## Locating a given formation energy among crystals that contain beryllium

Among 9 crystals that contain beryllium, a crystal with a formation energy of -0.539 eV/atom, to within 0.040 eV/atom, was sought. Candidates were calculated one after another with r2SCAN+D4, using the unnamed plane-wave code.

Previously calculated values of the mean nearest-neighbour distance for the candidates were as follows.

| candidate | structure | mean nearest-neighbour distance (Å) |
|---|---|---|
| Be2InCuS4 | I-42m | 2.197 |
| Be4SO3 | P-43m | 1.747 |
| BeCd5Te4Se2 | P3m1 | 2.654 |
| Be4S3O | P-43m | 1.877 |
| LiBeN | P2_1/c | 1.763 |
| BeInN | P2_1/c | 1.876 |
| Be2GaCuS4 | I-42m | 2.162 |
| KBeN | Cmce | 2.047 |
| ZnBe3TeSe2S | Cm | 2.240 |

Earlier results for crystals that contain beryllium showed that those with a larger mean nearest-neighbour distance mostly had a higher formation energy, and this guided the choice of candidates.

The first calculation, for Be2GaCuS4, yielded -1.015 eV/atom. Being too low, the result led to the choice of ZnBe3TeSe2S, a crystal with a larger mean nearest-neighbour distance of 2.240 Å, which yielded -0.823 eV/atom. As the value fell short of the target, the next candidate was BeCd5Te4Se2, whose mean nearest-neighbour distance was larger at 2.654 Å. The result was -0.545 eV/atom. The value agreed with the target of -0.539 eV/atom, so this crystal was taken as the one sought.